### Crystals of space group R3m screened for a given formation energy

Calculations with PW91 in GPAW 26.7.0 were run one candidate at a time to find which of 9 crystals of space group R3m had a formation energy of -0.68 eV/atom, within 0.04 eV/atom.

We started from the volume per atom of the candidates, which earlier calculations had already provided, as given below.

```
candidate  volume per atom (Å³)
ScAuTe2                    33.8
AlGaSbAs                   26.6
TaSiGeC                    17.0
Al2AsP                     22.1
Ga2AsP                     22.5
NbSiGeC                    17.1
GaAuTe2                    31.7
SnGeSiC                    19.0
MgCdSeS                    26.2
```

Previous results for crystals of space group R3m pointed to a lower formation energy in those with a larger volume per atom, and this served as the guide for the search.

The first candidate was TaSiGeC, whose formation energy came out at 0.29 eV/atom.

Because the last result was too high, GaAuTe2, with a larger volume per atom of 31.7 Å³, was calculated next and gave -0.21 eV/atom.

Since the value was too high, the next candidate had a larger volume per atom. This was ScAuTe2, with a volume per atom of 33.8 Å³, and it gave -0.66 eV/atom.

This crystal met the requirement, and no further candidates were checked.